# Searching crystals of space group I4/mmm that contain oxygen for a wanted density

The task here is to pick out, from 13 crystals of space group I4/mmm that contain oxygen, one with a density of 5.68 g/cm³ to within 0.20 g/cm³. The density is calculated one crystal after another, using PET-OMAD-S in UPET. Each candidate's mean atomic mass is already available. The list:

```
candidate     mean atomic mass (u)
Ca4P2O                       34.04
Ca4Sb2O                      59.98
RbO2                         39.16
LiCuO                        28.83
Zr2HfO6                      50.77
V2O5                         25.98
Ca4As2O                      46.59
Li2La2Ti3O10                 35.02
CsO2                         54.97
Ca4Bi2O                      84.90
BaO2                         56.44
La2CuO4                      57.91
NaCuO                        34.18
```

For crystals of space group I4/mmm that contain oxygen, previous results show the density is mostly higher where the mean atomic mass is higher. We use this to pick the next candidate.

First candidate: Ca4As2O. Its density comes out at 3.50 g/cm³. Too low. Going to a higher mean atomic mass, I picked Ca4Sb2O (59.98 u), which gives 4.02 g/cm³. The result is below the target, so the next candidate should have a higher mean atomic mass. Ca4Bi2O has 84.90 u and comes out at 5.48 g/cm³. That is the one. Finished after three runs.